# Si6Ge3Sn2C (Cm): biaxial strain in the (001) plane required for a given volume per atom

Objective: a volume per atom of 21.298 Å³ ± 0.030 Å³ for Si6Ge3Sn2C (Cm), reached by adjusting the biaxial strain in the (001) plane. Method: PBE, run in VASP. Calculations are restricted to the settings -2.25, -1.5, -0.75 and 0 %.

The initial calculation is made at −1.5 % and returns 21.132 Å³. Status: the value is too low. It is known that stretching a crystal usually gives it more volume. Setting −0.75 % lies on the side this indicates, and its result is 21.313 Å³. This agrees with the target within tolerance, which ends the search.